We want the density of BaTiO3 (P4mm) to come to 5.84 g/cm³, within 0.02 g/cm³, and ask which biaxial strain in the (100) plane achieves this. The answer comes from LAK calculations in VASP. The choice is restricted to -3, -1.5, 0, +1.5 and +3 %, since these are the only settings at which a run can be made.

The search opens with a run at 0 %, which gives 5.74 g/cm³. So far the value is too low. Physics gives a clear hint here: stretching a crystal usually lowers its density. Following that hint, we move to −3 % and obtain 5.97 g/cm³. A linear estimate from the last two runs puts the target near −1.3 %. The nearest setting we can use is −1.5 %, and it gives 5.85 g/cm³. We have our answer: −1.5 %, giving 5.85 g/cm³. It took three runs to get there.